Among 11 crystals that contain aluminium, one was sought with a volume per atom of 21.84 Å³, within 0.50 Å³. The r2SCAN calculations, run in the unnamed code, took one candidate at a time. Each candidate's mean atomic mass was already available and is listed below.

<table>
<tr><th>candidate</th><th>structure</th><th>mean atomic mass (u)</th></tr>
<tr><td>LiAlO2</td><td>R-3m</td><td>16</td></tr>
<tr><td>Sc4AlGaN6</td><td>C2</td><td>30</td></tr>
<tr><td>TiAl5</td><td>R32</td><td>30</td></tr>
<tr><td>LaAlGe</td><td>I4_1md</td><td>80</td></tr>
<tr><td>Sc2Al3Pd3</td><td>P-4m2</td><td>61</td></tr>
<tr><td>Al3Cu2</td><td>P-3m1</td><td>42</td></tr>
<tr><td>BeAlGaO4</td><td>P2_1/m</td><td>24</td></tr>
<tr><td>Al2RhIr</td><td>Heusler</td><td>87</td></tr>
<tr><td>AlIn</td><td>Pm</td><td>71</td></tr>
<tr><td>Cs2AlCuBr6</td><td>Fm-3m</td><td>84</td></tr>
<tr><td>Al2NiPt</td><td>P4/mmm</td><td>77</td></tr>
</table>

Previous calculations on crystals that contain aluminium had shown a tendency for the volume per atom to be larger when the mean atomic mass was higher. That tendency guided which candidate came next.

1. The calculation for TiAl5, the first candidate, gave 15.95 Å³.
2. The value was too low, pointing to a higher mean atomic mass. The next candidate, Al3Cu2 with 42 u, gave 14.53 Å³.
3. The value for Al3Cu2 ended up further from the target, so the mean atomic mass evidently did not settle everything. The search proceeded. With the result too low, the next pick was AlIn, whose mean atomic mass was higher at 71 u. It gave 21.51 Å³.

The match was close enough to 21.84 Å³, and the search among the crystals ended with this one.